**How the biaxial strain in the (001) plane sets the volume per atom of PtRu5 (Pmmn)**

For PtRu5 (Pmmn), we look for the biaxial strain in the (001) plane that brings the volume per atom to 14.21 Å³, allowing a tolerance of 0.02 Å³. Each run is a MACE-MPA-0 calculation in MACE 0.3.16. The settings open to us are limited to -0.75, 0, +0.75 and +1.5 %, so only these can be considered.

The first run, at 0 %, gives 14.07 Å³. The result is too low. Physics helps with the next choice here: stretching a crystal usually gives it more volume. Following this, we move to +1.5 %, which gives 14.36 Å³.

If we draw a straight line through the last two results, it meets the target near +0.72 %. We therefore run at +0.75 %, the closest available setting, and obtain 14.21 Å³. With this, the target of 14.21 Å³ is met within the tolerance, and we stop.